# ZnSO4 (F-43m): volume per atom against pressure

Runs in SevenNet 0.13.0 with SevenNet-l3i5 are used to find the pressure at which the volume per atom of ZnSO4 (F-43m) comes to 19.766 Å³, to within 0.060 Å³. The available settings are 0, 1.5, 3, 4.5 and 6 GPa, and no others.

At 0 GPa, the first calculation gives 20.130 Å³.

The value so far is too high. Since pressure lowers the volume per atom, the next setting is 1.5 GPa, on the side this points to. It gives 19.759 Å³.

The result is within the tolerance. The search is complete after two runs.